The objective was a volume per atom of 14.202 Å³ (tolerance 0.010 Å³) for Ba2HfTiO6 (P4/mmm), adjusted through the biaxial strain in the (100) plane. Runs were done in UPET 0.3.1 with PET-OMat-S. Runs were possible only at 0, +0.5, +1 and +1.5 %.

A first calculation at 0 % returned 14.012 Å³. Because stretching a crystal usually gives it more volume, and because the value so far was too low, the search continued with +1 %. This run gave 14.209 Å³. This was within the tolerance, and the search ended after two runs.